**Finding the right pressure for a chosen density in Mg2Sn (Fm-3m)**

The goal is a density of 3.43 g/cm³ for Mg2Sn (Fm-3m), give or take 0.04 g/cm³. The question is what pressure gets there. We use PBEsol calculations in the unnamed code to find out. Runs were possible at a fixed set of settings only. These were -2, -1, 0, 0.9, 2.1, 4.5, 15, 22.5 and 30 GPa.

At 0 GPa, the calculation gives 3.62 g/cm³.

It is known that pressure raises the density. With the value too high, the search turns to -2 GPa. The result there is 3.44 g/cm³. The target is reached, and the search ends after two runs.